**Setting biaxial strain in the (001) plane to reach a chosen mean nearest-neighbour distance in Sr2AsH (P4/mmm)**

The mean nearest-neighbour distance of Sr2AsH (P4/mmm) is to be brought to 2.6240 Å, within 0.0030 Å, by adjusting the biaxial strain in the (001) plane. All runs use PET-OMAD-S in UPET 0.3.1. Only the settings -3, -2, -1 and 0 % are accessible to the calculations.

The run at 0 % returns 2.6935 Å. At this stage the result is too high. It is known that stretching a crystal usually moves its atoms apart. The search therefore moves to -1 %, where the value is 2.6708 Å. From the last two runs, a linear estimate puts the target at approximately -3.1 %. The nearest setting that can be used is -3 %, which gives 2.6253 Å. This meets the target within the tolerance. The search concludes after three runs.